Among 9 films that contain arsenic, we look for an ionisation energy of 5.472 eV within 0.030 eV, running LDA calculations in VASP 6.6.1 for one candidate at a time. The crystal structures come from an earlier relaxation with PBEsol.

The following table collects the band gap of the candidates from earlier calculations.

| candidate | crystal structure | film | band gap (eV) |
|---|---|---|---|
| Ga3AsP2(100) | I-4m2 | 3.9 Å | 1.623 |
| BaCdAsF(100) | P4/nmm | 10.9 Å | 0.790 |
| Al4GaAs5(100) | Imm2 | 4.0 Å | 1.786 |
| Ir2SbAsS2(001) | P2_1 | 11.8 Å | 0.350 |
| In3SbAs2(110) | – | 13 Å, Sb at the surface | 0.237 |
| AlIn2As3(010) | Imm2 | 6.3 Å | 0.352 |
| AlIn2AsP2(11-20) | P3m1 | 8.2 Å | 1.183 |
| Al2In3As5(100) | Imm2 | 6.3 Å | 0.434 |
| CdGeAs2(110) | I-42d | 6.3 Å | 0.311 |

For films that contain arsenic, earlier results show that the ionisation energy mostly rises with the band gap, with a larger band gap giving a higher ionisation energy. This steers the search. The search begins with Al4GaAs5(100). Its ionisation energy is 5.738 eV. Too high. We therefore turn to Ga3AsP2(100), whose band gap is smaller at 1.623 eV, and obtain 5.475 eV. This is the crystal in question, and the search ends after two runs.